A target maximum zone-centre phonon frequency without LO shift among crystals of space group P6/mmm

Sought: a crystal among 9 crystals of space group P6/mmm with a maximum zone-centre phonon frequency without LO shift of 1107.83 cm⁻¹, to within 30.00 cm⁻¹. Calculations use r2SCAN in the unnamed plane-wave code, one candidate after another.

Known for all candidates is the mean atomic mass, listed here:

| candidate | mean atomic mass (u) |
|---|---|
| LaAl2 | 64.3 |
| LaHg2 | 180.0 |
| KAl4IO6 | 30.8 |
| TiCu2 | 58.3 |
| LaCd2 | 121.2 |
| KAs4IO6 | 46.8 |
| MoB2 | 39.2 |
| LaZn2 | 89.9 |
| NbAu2 | 162.3 |

For crystals of space group P6/mmm, earlier results show that the maximum zone-centre phonon frequency without LO shift is mostly lower when the mean atomic mass is higher, so the next candidate is chosen with that in mind.

The first candidate is KAs4IO6, and its maximum zone-centre phonon frequency without LO shift comes out as 784.30 cm⁻¹. The value falls short, so the next candidate has a lower mean atomic mass: KAl4IO6 (30.8 u), giving 1095.47 cm⁻¹. This crystal meets the target within the tolerance, which ends the search.